The strain along a shortest lattice vector under uniaxial stress that brings the minimum direct gap of Ga4In2Se3S3 (single layer) to 1.903 eV ± 0.030 eV is sought, using PBE in GPAW with local orbitals. Structural relaxation was done separately, with PBEsol, before these runs. The available settings are limited to 0, +1.5, +3 and +6 %. No other values can be run.

Run 1 is at +1.5 %: 2.039 eV.
The value is above target. To find the direction, the next run is at +3 %: 1.904 eV.
That meets the target within the tolerance. The search stops here after two runs.